The target was a lattice parameter a of 6.764 Å for Rb2O (antifluorite), with a tolerance of 0.008 Å, and the setting to find was the pressure. All runs used HSE06 in VASP. The calculations could only be run at 0, 0.5, 1, 1.5 and 2 GPa.

The first run, at 0 GPa, gave 6.786 Å.

Since pressure usually shortens the lattice parameters and the current value was too high, the next run went to 1 GPa. That run gave 6.707 Å.

A straight line through the last two runs reached the target at about 0.28 GPa. The nearest available setting was 0.5 GPa, which gave 6.745 Å.

In the end there was no suitable setting. The target of 6.764 Å fell between the results of 0 GPa and 0.5 GPa, adjacent settings whose values both lay outside the tolerance. The nearer one was 0.5 GPa, with 6.745 Å, and a linear estimate placed the target near 0.27 GPa.